At which biaxial strain in the (0001) plane does SiGe5 (P-3m1) reach a volume per atom of 21.372 Å³, within 0.050 Å³? We settle this with PBEsol calculations done in GPAW 26.7.0. The setup allows runs at -3, -2, -1 and 0 % only, and nothing in between.

At 0 %, the starting point, the result is 22.422 Å³. Our current value was too high. Physics helps here: stretching a crystal usually gives it more volume. That fixes the side of the next setting, -2 %, and the run there gave 21.719 Å³. The last two runs define a straight line that crosses the target at about -3.0 %. At -3 %, the closest setting we can use, the result is 21.357 Å³. That meets the target of 21.372 Å³ within the tolerance, which ends the search after three runs.

The following table gives every run from this report, listed in the order in which it was done.

```
strain (%)  volume per atom (Å³)
0                         22.422
-2                        21.719
-3                        21.357
```